This section describes a search among 14 crystals with the Heusler structure for a Fermi velocity of 2.74 ×10⁵ m/s, within a tolerance of 0.30 ×10⁵ m/s. Each candidate was calculated in turn with LDA as implemented in VASP 6.6.1. For each candidate, the volume per atom is already known from earlier calculations, as listed below.

| candidate | volume per atom (Å³) |
|---|---|
| AlNi2W | 12.21 |
| TiNi2B | 9.99 |
| Mn2AuPd | 14.46 |
| FeCo2Si | 10.34 |
| LiGa2Pt | 13.73 |
| AlNi2Ru | 11.71 |
| Co2CuSn | 12.19 |
| TiNbRu2 | 14.54 |
| Ni2AuSn | 13.88 |
| ZrNi2Sb | 14.81 |
| AlOs2Mo | 14.03 |
| Co2RuSi | 11.25 |
| Li2CdPd | 13.89 |
| Al2CoPt | 12.63 |

Earlier results for crystals with the Heusler structure show that those with a larger volume per atom mostly have a higher Fermi velocity. We use this to guide the choice of candidates. For the first candidate, Co2RuSi, the calculation yields a Fermi velocity of 1.71 ×10⁵ m/s. The result falls short of the target, which points to a crystal with a larger volume per atom. For Co2CuSn, with 12.19 Å³, the value is 2.65 ×10⁵ m/s. The search is complete: this is the crystal being looked for.